Using MACE-MPA-0 in MACE, I searched for the biaxial strain in the (100) plane that brings the volume per atom of Al6FeMo (C2/m) to 13.57 Å³, within 0.05 Å³. The available settings are -2.4, -1.2, 0, +1.2 and +2.4 %. No runs are possible between or beyond these values.

I started at −1.2 %, which gave 13.82 Å³. The value so far is too high. Since stretching a crystal usually gives it more volume, I moved to −2.4 %, which gave 13.56 Å³. Since this lies within the tolerance, no further runs were needed. The search took two runs in total. By interpolating between the runs, I place the exact target of 13.57 Å³ at about −2.35 %.